We calculate the density of states near the Fermi level of 16 crystals that contain niobium with WC in GPAW, one candidate at a time, until one comes within 0.030 states/eV per atom of 0.555 states/eV per atom. For reference, the candidates and their volumes per atom from earlier calculations are:

<table>
<tr><th>candidate</th><th>volume per atom (Å³)</th></tr>
<tr><td>NbS (WC type)</td><td>15.219</td></tr>
<tr><td>NbN (NiAs type)</td><td>10.417</td></tr>
<tr><td>Nb2VC3 (P-3m1)</td><td>10.315</td></tr>
<tr><td>NbMoGe4 (P4/mmm)</td><td>15.466</td></tr>
<tr><td>NbAs (rock salt)</td><td>17.782</td></tr>
<tr><td>Ti2NbC3 (P-3m1)</td><td>10.324</td></tr>
<tr><td>Nb2AlCu (Pmmm)</td><td>15.518</td></tr>
<tr><td>NbW (Cmmm)</td><td>16.502</td></tr>
<tr><td>TaNb (R-3m)</td><td>18.129</td></tr>
<tr><td>NbNiSi (half-Heusler)</td><td>14.806</td></tr>
<tr><td>Nb3Os (Pm-3n)</td><td>16.704</td></tr>
<tr><td>NbRh3 (Cu3Au type)</td><td>14.377</td></tr>
<tr><td>NbMoC2 (P4/mmm)</td><td>10.599</td></tr>
<tr><td>NbC (rock salt)</td><td>11.014</td></tr>
<tr><td>Ta2NbCN2 (P-6m2)</td><td>10.869</td></tr>
<tr><td>NbCo2Pt (P4/mmm)</td><td>12.974</td></tr>
</table>

The search draws on a trend seen in earlier results for crystals that contain niobium: a larger volume per atom mostly comes with a higher density of states near the Fermi level.

We start with NbS, which gives 0.603 states/eV per atom. Above target. Going to a smaller volume per atom, we calculate NbNiSi (14.806 Å³) and get 0.923 states/eV per atom. The rule of thumb did not hold for NbNiSi, whose result moved away from the target. So volume per atom alone does not decide it. We need to come down, so we try NbC, whose volume per atom of 11.014 Å³ is smaller. The calculation gives 0.362 states/eV per atom. From the last two results, a linear estimate gives a volume per atom of about 12.319 Å³. NbCo2Pt, at 12.974 Å³, is the closest remaining candidate, and the calculation gives 0.538 states/eV per atom. That matches 0.555 states/eV per atom within the tolerance, so this crystal is the one, found after four runs.